Matching a chosen band gap within crystals of space group P4mm that contain oxygen

The question is which of 8 crystals of space group P4mm that contain oxygen has a band gap of 0.77 eV, to within 0.08 eV. The band gap is calculated for one candidate at a time with vdW-DF-cx in SIESTA 5.4.2. Before these calculations, all structures were relaxed with PBEsol. The mean atomic mass is available for all the candidates, as follows.

| candidate | mean atomic mass (u) |
|---|---|
| AgBiO2 | 87 |
| TiSnPb2O6 | 68 |
| KBiO2 | 70 |
| HfNbPb2O6 | 78 |
| Ba2ZrTiO6 | 51 |
| MgZnO2 | 30 |
| CuBiO2 | 76 |
| NaBiO2 | 66 |

Previous results suggest that, for crystals of space group P4mm that contain oxygen, the band gap is mostly smaller where the mean atomic mass is higher. Candidates are picked with this in mind.

We begin with AgBiO2. Its band gap is calculated as 0.00 eV. That is too low, so a crystal with a lower mean atomic mass is next: KBiO2, whose mean atomic mass is 70 u. It gives 0.79 eV. This crystal meets the target of 0.77 eV, so no further candidates need checking.